The transverse strain of Sn2Pb3S5 (C2/m) as a function of strain along [100] under uniaxial stress

For Sn2Pb3S5 (C2/m), we want the strain along [100] under uniaxial stress at which its transverse strain equals 0.577 % within 0.060 %. Runs with PBEsol in VASP 6.6.1 settle this. Calculations were possible only at -1.6, -0.8, +0.8 and +1.6 %.

At +0.8 %, the first calculation gives -0.278 %. The value so far is too low. Since a crystal that is stretched in one direction usually shrinks across it, the next setting should lie on the side that corrects this, so we try -1.6 %, which gives 0.560 %. That is close enough to the target of 0.577 %, and the search stops after two runs.